We want to find the pressure that brings the lattice parameter c of GaCuO2 (R-3m) to 16.9047 Å, with a tolerance of 0.0100 Å, using PET-OMAD-S calculations in UPET. Only the settings 0, 5, 10, 15 and 20 GPa are open to calculation, so the search proceeds over this list alone.

A first calculation at 15 GPa yields 16.9428 Å. At this stage the value is too high. It is known that pressure usually shortens the lattice parameters, and so the setting 20 GPa should bring the value closer to the target. The run gives 16.8984 Å. Since this is close enough to the target of 16.9047 Å, no further runs are needed. By interpolation between the runs, the exact target of 16.9047 Å corresponds to about 19.29 GPa.